At which pressure does the lattice parameter c of Co4Si3Ge (P2_1) come to 6.3278 Å, within 0.0050 Å? This question is answered here with PBE calculations in the unnamed code. Only the settings 0, 2.5, 5, 7.5 and 10 GPa were available for the runs.

The first run, at 0 GPa, gives 6.3565 Å. It is known that pressure usually shortens the lattice parameters. As the current value was too high, this pointed towards 5 GPa, and that run returned 6.3074 Å.

A straight line through the last two runs reaches the target at about 2.9 GPa, so the next run was made at the nearest available setting, 2.5 GPa, which gives 6.3312 Å. Since this result lies within the tolerance, the search was complete after three runs.